I ask at which thickness of a hydrogen-capped film with (110) faces the minimum direct gap of SnC (zinc blende) reaches 1.666 eV, within 0.040 eV, and answer it with PBEsol calculations in GPAW 26.7.0. Calculations can be done at 5.3, 7.1, 8.9 and 10.7 Å and at no other settings.

At 7.1 Å the result is 2.159 eV. The value is above the target. A single run does not tell me the direction, so I try 5.3 Å next and get 2.484 eV. The last step went the wrong way, so I turn to 8.9 Å, on the other side. It gives 1.816 eV. The direction was right but the step too short. At 10.7 Å, further on, the result is 1.664 eV. This run settles the question. The setting 10.7 Å gives 1.664 eV.